To find the biaxial strain in the (001) plane at which Si7Ge (P-43m) had a mean nearest-neighbour distance of 2.349 Å, within 0.002 Å, a series of r2SCAN calculations was run in VASP. Runs could be performed only at -2.4, -1.2, 0, +1.2 and +2.4 %.

At 0 %, the first run gave 2.362 Å.

The result up to this point had been too high. As stretching a crystal usually moves its atoms apart, -1.2 % lay on the side that should correct this, and it gave 2.350 Å. That value was close enough to 2.349 Å, and no further runs were made. In total the search took two runs.